In this exercise I search 13 films that contain silicon for a work function of 2.65 eV, within 0.09 eV, calculating one candidate at a time with r2SCAN in VASP.

For each candidate, the mean nearest-neighbour distance is known from earlier work, and I collect the values in the following table.

```
candidate         crystal structure    film  mean nearest-neighbour distance (Å)
CoPtSiGe(010)                Pmc2_1  18.1 Å                               2.3030
HfPtSi2(010)                 Pmn2_1   5.7 Å                               2.4589
Ni2Si(111)             antifluorite   6.1 Å                               2.2370
TiMoSi2(100)                 Pmn2_1   7.9 Å                               2.4320
TiPdSi2(010)                 P2_1/m   7.0 Å                               2.4199
Ru2SiGe(001)                   P2_1  14.3 Å                               2.4011
HfSi(100)                      Pnma  10.2 Å                               2.5451
TiNiSiGe(100)                Pmn2_1   7.7 Å                               2.4062
CaSi2(11-20)                   R-3m   5.7 Å                               2.4955
W2MoSi6(001)                   C222   6.6 Å                               2.5123
PtIrSi2(100)                 Pmn2_1   5.3 Å                               2.3473
NbIrSi(001)                    Pnma   7.3 Å                               2.4747
Si2GeSnC2(11-20)               P3m1   7.0 Å                               1.9698
```

Earlier results for films that contain silicon show that those with a larger mean nearest-neighbour distance mostly have a smaller work function. I use this to choose the next candidate. I begin the search with HfPtSi2(010) and obtain 4.60 eV. This is too high, so I take a crystal with a larger mean nearest-neighbour distance next: W2MoSi6(001), whose mean nearest-neighbour distance is 2.5123 Å. It gives 4.16 eV. I need a lower value, so I go to a crystal with a larger mean nearest-neighbour distance. For HfSi(100), with 2.5451 Å, I get 2.69 eV. So this crystal is the one I wanted, and I stop here.